**Setting the volume per atom of Sr2HfTiO6 (P4/mmm) through the choice of biaxial strain in the (001) plane**

At which biaxial strain in the (001) plane does the volume per atom of Sr2HfTiO6 (P4/mmm) reach 12.49 Å³, within 0.02 Å³? PBEsol calculations in VASP 6.6.1 answer this. No setting other than -2.4, -1.6, -0.8 and 0 % can be run.

A first calculation at -0.8 % yields 12.63 Å³.

The value so far is too high. Since stretching a crystal usually gives it more volume, the next setting is -1.6 %, which gives 12.48 Å³.

That meets the target 12.49 Å³ within the tolerance. Search complete after two runs.

Exactly 12.49 Å³ would require about -1.547 %, by interpolation between the runs.